### A target mean nearest-neighbour distance among crystals that contain niobium

The task is to find, among 12 crystals that contain niobium, a crystal whose mean nearest-neighbour distance is 2.067 Å within 0.020 Å. The calculations use PBEsol in VASP. They are done one candidate at a time. For each candidate, the mean atomic mass is already known:

```
candidate	structure	mean atomic mass (u)
TaNbC	P31m	95.29
Hf2Nb3CN4	Immm	70.37
NbCr2MoN4	P3m1	43.61
Zr2HfNbS8	C222	59.19
TiTaNb2Rh4	Amm2	103.28
Ta2Nb2Sb3As4P	Cm	103.64
MgHf2Nb	Pmm2	118.55
NbW3Si7Ge	I4mm	76.14
LaNbS4	C2/c	60.01
NbCuSe3	C2/m	78.67
BaNb2SnO6	P4/mmm	53.78
Ti6TaNbSi8	Pmm2	49.11
```

For crystals that contain niobium, mean atomic mass and mean nearest-neighbour distance tend to rise together. A higher mean atomic mass mostly means a larger mean nearest-neighbour distance. This trend steers the search. Starting with Hf2Nb3CN4, we obtain 2.202 Å. Too high. The next choice is LaNbS4, whose mean atomic mass is lower, at 60.01 u. Its result is 2.454 Å. The result for LaNbS4 moved away from the target, against the rule of thumb. So the mean atomic mass is not all that counts. The search continues. We are above the target. We pick a crystal with a lower mean atomic mass. That is Ti6TaNbSi8, with 49.11 u, and it gives 2.587 Å. The rule of thumb does not hold for Ti6TaNbSi8. Its result moved away from the target. Clearly, the mean atomic mass is not the only factor. We are above the target. We pick a crystal with a lower mean atomic mass. That is NbCr2MoN4, with 43.61 u, and it gives 2.072 Å. This crystal is the one sought. The search took four runs.